Calculations with PBE in the unnamed code are used to determine the isotropic strain at which Li (diamond) has a shortest interatomic distance of 2.534 Å, to within 0.005 Å. Calculations are available only at the following settings: -1.01, 0, +2.44 and +2.72 %.

At +2.72 %, the initial run returns 2.629 Å. The current value is too high, and the physics offers a clear guide here: stretching the lattice lengthens the bonds. Following this, the search turns to +2.44 %, where the value is 2.622 Å. Fitting a straight line to the last two results gives an estimate of about -1.08 %. The nearest available choice is -1.01 %, where the calculation returns 2.534 Å. This meets the target: at -1.01 %, the value is 2.534 Å, close enough to 2.534 Å. The search took three runs.

The table below lists every run described above, in the order in which it was carried out.

```
strain (%)  shortest distance (Å)
2.72                        2.629
2.44                        2.622
-1.01                       2.534
```